## A search among crystals of four elements for a chosen bulk modulus

Using PBE in SIESTA, I calculated the bulk modulus for one candidate at a time, to find which of 15 crystals of four elements reaches 139.99 GPa within 5.00 GPa. The following table gives the volume per atom of the candidates, taken from earlier calculations.

| candidate | structure | volume per atom (Å³) |
|---|---|---|
| ZnCdSeS | Pmm2 | 25.039 |
| Ga3In3SbAs5 | Pm | 28.240 |
| Sr2ZrPbO6 | Fm-3m | 15.194 |
| NaLi2AgSe2 | P-4m2 | 21.954 |
| BaSrCa2F8 | P2/m | 16.040 |
| SrCdPCl | Pmm2 | 26.502 |
| Li2TaSbO6 | R-3 | 10.908 |
| AlInBiP | Pmm2 | 29.657 |
| MgGeSbN | P3m1 | 21.761 |
| Cs2InSbBr6 | Fm-3m | 40.062 |
| Sr2HfSnO6 | C2/m | 13.996 |
| Ca4Li2ZnCd | R-3m | 27.488 |
| BaSrHf2O6 | Fm-3m | 14.617 |
| ZnCdHg2Te4 | I-42m | 33.934 |
| Ba2ZrSnO6 | P4/mmm | 15.056 |

Earlier results for crystals of four elements show that those with a larger volume per atom mostly have a lower bulk modulus. I used this to guide the choice of candidates.

Starting with SrCdPCl, I obtained a bulk modulus of 38.49 GPa. The result being too low, the next candidate was Li2TaSbO6, which has a smaller volume per atom (10.908 Å³). It gave 145.97 GPa. A linear estimate from the last two results gives a volume per atom of about 11.776 Å³. The closest remaining candidate is Sr2HfSnO6, with 13.996 Å³, which gave 147.47 GPa. The value for Sr2HfSnO6 departed from the target rather than approaching it. The volume per atom therefore cannot be all that matters, but the search continued. As the value was too high, I moved to Sr2ZrPbO6, whose volume per atom of 15.194 Å³ is larger. It gave 133.34 GPa. Since this falls short of the target, I turned to a crystal with a smaller volume per atom, namely BaSrHf2O6 (14.617 Å³), and obtained 158.39 GPa. The result being too high, the next candidate was Ba2ZrSnO6, which has a larger volume per atom (15.056 Å³). It gave 139.68 GPa. That result identifies the crystal I was looking for, and no further candidates were examined.